### Thickness of a film with (110) faces required for a given mean nearest-neighbour distance in ZnNi (P4/mmm)

Calculations with PBE in Quantum ESPRESSO 7.5 locate the thickness of a film with (110) faces that brings the mean nearest-neighbour distance of ZnNi (P4/mmm) to 2.473 Å, within 0.001 Å. The runs are restricted to 5.8, 7.7, 9.6 and 11.5 Å.

Initially, at 11.5 Å, the value is 2.493 Å. The next run uses 7.7 Å and gives 2.487 Å. It lies on the only remaining side, because the first run, at an extreme setting, was too high. Continuing in the same direction to 5.8 Å gives 2.473 Å. This meets the target of 2.473 Å: at 5.8 Å the value is 2.473 Å, after three runs.

The table below gives every run in sequence.

| thickness (Å) | mean nearest-neighbour distance (Å) |
|---|---|
| 11.5 | 2.493 |
| 7.7 | 2.487 |
| 5.8 | 2.473 |